Search over thickness of a film with (11-20) faces for a target minimum direct gap of Zn3HgS4 (P3m1)

This search looked for the thickness of a film with (11-20) faces that brought the minimum direct gap of Zn3HgS4 (P3m1) to 1.82 eV, within 0.04 eV, using LDA calculations in CP2K. All crystal structures came from an earlier relaxation with HSE06. The calculations could be set up only at the following settings: 3.9, 5.8, 7.7 and 9.6 Å.

At 5.8 Å, the first result was 2.01 eV.
The result lay above the target, and a second point was needed to find the direction. At 3.9 Å the value was 2.39 eV.
Reversing direction, the next run was made at 9.6 Å, giving 1.56 eV.
The runs at 5.8 Å and 9.6 Å bracketed the target. A run at 7.7 Å, between the two, gave 1.81 eV.
That value was close enough to 1.82 eV, and the search stopped there, having taken four runs.